## Electron affinity across films with (010) faces that contain sulfur: a screening study

This search covers 13 films with (010) faces that contain sulfur, and the aim is an electron affinity of 3.307 eV within 0.070 eV. Candidates are calculated one by one with PBEsol in VASP 6.6.1. The table below lists the band gap for each candidate, taken from earlier calculations.

| candidate | crystal structure | film | band gap (eV) |
|---|---|---|---|
| CuBiS2(010) | Pnma | 7.8 Å | 0.501 |
| Zn2CdHgS4(010) | Cm | 7.9 Å | 1.794 |
| ZrS2(010) | P2_1/c | 12.7 Å | 0.715 |
| K2SCl2O5(010) | – | 11 Å, S at the surface | 3.450 |
| Sb4AsPS4(010) | Cm | 7.9 Å | 0.320 |
| AlAuS3(010) | Cc | 16.9 Å | 0.431 |
| Hg4TeSeS2(010) | Cm | 8.6 Å | 0.670 |
| CdBiS2Br(010) | C2/m | 6.0 Å | 0.962 |
| BaSn2PbS4(010) | – | 12 Å, Pb at the surface | 1.709 |
| Mg5Se2S3(010) | Cm | 4.1 Å | 3.327 |
| MgCd2S3(010) | Imm2 | 18.4 Å | 1.885 |
| ZnAsS(010) | Pnma | 3.7 Å | 1.093 |
| Ge5Te4S(010) | Cm | 4.1 Å | 0.526 |

In earlier results for films with (010) faces that contain sulfur, the electron affinity is mostly smaller where the band gap is larger. This is used to choose the next candidate.

Starting with K2SCl2O5(010), the calculation gives 2.852 eV. With the result too low, Mg5Se2S3(010) is chosen for its smaller band gap of 3.327 eV. It yields 3.283 eV. Thus the crystal being looked for is found after two runs.